LDA calculations in VASP, one candidate at a time, are used to find which of 12 crystals of two elements has a density of 4.873 g/cm³ to within 0.300 g/cm³. Each candidate's mean atomic mass is known in advance, as follows:

| candidate | mean atomic mass (u) |
|---|---|
| CuPt3 (Pmmm) | 162.20 |
| CuO (P4_2/mnm) | 39.77 |
| WSe3 (P-1) | 105.19 |
| In2S3 (I4_1/amd) | 65.16 |
| MgH2 (Pa-3) | 8.77 |
| Pd3As (I-4) | 98.55 |
| NiCu4 (C2/m) | 62.58 |
| CeO2 (I4_1/amd) | 57.37 |
| VNi2 (Immm) | 56.11 |
| CaPd5 (P6/mmm) | 95.36 |
| Al3Ni2 (P-3m1) | 39.67 |
| Mo3Sb7 (Im-3m) | 114.02 |

Among crystals of two elements, a higher mean atomic mass has mostly gone with a higher density in earlier results. The search uses this to pick candidates.

CuPt3 is calculated first and gives 19.200 g/cm³. The result is too high. Moving to a lower mean atomic mass, Al3Ni2 at 39.67 u gives 5.007 g/cm³. That is within the tolerance around the target of 4.873 g/cm³, so this crystal is the answer. The search took two runs.